We sought the share of Cs replaced by Rb at which the formation energy of CsPbBr3 (Pnma) reaches -1.405 eV/atom, within 0.002 eV/atom. The formation energy was calculated with PBEsol in the unnamed code. Only 0, 25, 50, 75 and 100 % are available as settings for the runs.

Starting at 100 %, we obtain -1.395 eV/atom. An extreme setting was tried first. It gave a value that was too high, which left settings on one side only. The second run, with 50 %, gave -1.412 eV/atom. The linear estimate is 71 %. The nearest setting we can use is 75 %. It gives -1.404 eV/atom. The search stops here, since the result matches -1.405 eV/atom within the tolerance.